Pressure as a control on the density of LuH2 (fluorite)

Our target is a density of 10.03 g/cm³ for LuH2 (fluorite), within 0.03 g/cm³. We vary the pressure and calculate each setting with LDA in VASP 6.6.1. We restrict the search to 0, 2, 4 and 8 GPa, since these are the only settings at which a run is possible.

We begin at 0 GPa, which gives 9.87 g/cm³.

The last value is too low, and pressure raises the density. So we step to 2 GPa, where the calculation returns 10.05 g/cm³.

That value lies close enough to the target, 10.03 g/cm³, and we stop after two runs.